Among 12 crystals that contain iridium, which one has a formation energy of −0.528 eV/atom to within 0.030 eV/atom? We calculate the formation energy with SCAN in VASP, taking one candidate at a time.

The table below gives the mean atomic mass of each candidate, which is known beforehand.

```json
[
  {"candidate": "IrRu (R-3m)", "mean atomic mass (u)": 146.64},
  {"candidate": "Sc3Al3Ga2Ir (P-62m)", "mean atomic mass (u)": 60.83},
  {"candidate": "IrS2 (rutile)", "mean atomic mass (u)": 85.45},
  {"candidate": "PdIrGe (P4/nmm)", "mean atomic mass (u)": 123.76},
  {"candidate": "AuIr (CsCl type)", "mean atomic mass (u)": 194.59},
  {"candidate": "TiAl5Ir (P4/mmm)", "mean atomic mass (u)": 53.57},
  {"candidate": "PtIrWMo (Pmm2)", "mean atomic mass (u)": 166.77},
  {"candidate": "IrRu (P4/mmm)", "mean atomic mass (u)": 146.64},
  {"candidate": "IrRuSi2 (P4/mmm)", "mean atomic mass (u)": 87.36},
  {"candidate": "PtIr (R-3m)", "mean atomic mass (u)": 193.65},
  {"candidate": "NiIr (R-3m)", "mean atomic mass (u)": 125.46},
  {"candidate": "NbIr3 (P6_3/mmc)", "mean atomic mass (u)": 167.39}
]
```

For crystals that contain iridium, earlier results indicate that the formation energy is mostly higher where the mean atomic mass is higher. The choice of candidates follows this trend. The first candidate is TiAl5Ir. Its formation energy is −0.648 eV/atom. Too low. Following the rule of thumb, we move to a higher mean atomic mass and calculate Sc3Al3Ga2Ir (60.83 u), which gives −0.930 eV/atom. Contrary to the rule of thumb, Sc3Al3Ga2Ir takes us further from the target. The mean atomic mass evidently does not decide the matter alone, and we continue. To raise the value, the next candidate is IrRuSi2, with a higher mean atomic mass, namely 87.36 u. Its result is −0.524 eV/atom. This is close enough to the target of −0.528 eV/atom, so this is the crystal we set out to find.